Which of 9 sheets that contain bismuth has an electron affinity of 3.9 eV, within 0.1 eV? We calculate the electron affinity one candidate at a time with HSEsol in VASP 6.6.1. The geometries used here come from earlier relaxations with PBEsol.

The table below lists the band gap for every candidate, taken from earlier calculations.

```
candidate	band gap (eV)
InBiBr6	3.893
Bi2S3	2.107
Bi4Sb2Te4S5	0.979
NaBiCl4	3.711
LiBiCl4	3.763
BiSbS3	1.236
AgBiCl4	2.887
Bi4Sb2S9	1.222
KBiCl4	3.585
```

For sheets that contain bismuth, earlier results suggest that the electron affinity is mostly smaller where the band gap is larger, and the search follows this trend.

The first candidate is KBiCl4, with an electron affinity of 4.5 eV.

To bring the value down, the search moves to a larger band gap and takes InBiBr6 (3.893 eV), which gives 3.9 eV.

The search ends here, since this crystal is the one that matches 3.9 eV.